The aim here is to find the strain along the line at right angles to a shortest lattice vector under uniaxial stress at which MoSe2 (single layer) has an ionisation energy of 5.602 eV, to within 0.004 eV. The runs were done with HSE03 in VASP 6.6.1. The geometries used here come from an earlier relaxation with PBEsol, not with the method that produced the tabulated values. Bear in mind that we can only look at -2.4, -1.2, 0, +1.2 and +2.4 %, since those are the settings for which runs can be done here.

A first calculation at -1.2 % yields 5.582 eV.

That is too low, and one run alone does not show which way to move, so a second run was made at -2.4 %. It gives 5.559 eV.

A straight-line estimate through the last two runs lands at about -0.2 %. Since 0 % is the nearest available setting, that was run next, giving 5.604 eV.

That is close enough to the target of 5.602 eV, and the search ends.